Progress on finding the biaxial strain in the (11-20) plane that gives Sc2AlGaO6 (P-6m2) the wanted band gap

We have been determining, by calculation with PBE in CP2K 2026.2, which biaxial strain in the (11-20) plane gives Sc2AlGaO6 (P-6m2) a band gap of 3.512 eV to within 0.010 eV. The geometries entering these calculations come from an earlier relaxation with PBEsol. Only the settings -3.6, -2.4, -1.2 and 0 % were available for runs, and no values between them have been computed.

At −1.2 %, the first calculation returned 3.329 eV.

As the value fell short of the target and one point could not show the way, we added a run at −3.6 %, which returned 3.517 eV.

That is close enough to the target of 3.512 eV, and no further runs were needed.